Aim of this experiment: find, among 12 crystals that contain aluminium, one with a formation energy of −1.13 eV/atom (tolerance 0.04 eV/atom). Method: PBEsol in the unnamed plane-wave code, one candidate after the other.

Earlier calculations already give the volume per atom for every candidate. These values are collected in the following table.

| candidate | structure | volume per atom (Å³) |
|---|---|---|
| Al2In2BiAs3 | Amm2 | 27.5 |
| Al3InSe4 | Pm-3m | 21.1 |
| Al2Cu3Pt3 | R-3m | 13.4 |
| LaAlGa | P-6m2 | 23.8 |
| Al2CuAgS4 | I-42m | 19.3 |
| Nb6AlSiC4 | P-6m2 | 13.0 |
| Al2GaInN4 | Pmm2 | 11.8 |
| Al5Rh | I4/mcm | 16.3 |
| AlGa2InSb4 | Pmm2 | 30.1 |
| AlBiO3 | R3c | 11.0 |
| ScAl2InN4 | I-4 | 12.4 |
| NaMgAlSe3 | C2/c | 23.6 |

Among crystals that contain aluminium, a larger volume per atom mostly goes with a higher formation energy, as earlier results show. We use this to choose which candidate to calculate.

1. We begin with AlBiO3. Result: −2.16 eV/atom.
2. The value falls short of the target. A candidate with a larger volume per atom is NaMgAlSe3 (23.6 Å³), and its result is −0.87 eV/atom.
3. The last two results, on a straight line, point to a volume per atom of roughly 21.1 Å³. Among those left, Al3InSe4 is closest (21.1 Å³). Result: −0.40 eV/atom.
4. The result for Al3InSe4 moved away from the target, against the rule of thumb. So the volume per atom is not all that counts. We continue the search. We are above the target and go to a smaller volume per atom: the calculation for ScAl2InN4, with a volume per atom of 12.4 Å³, yields −1.11 eV/atom.

That meets the target of −1.13 eV/atom, so the search stops with this crystal.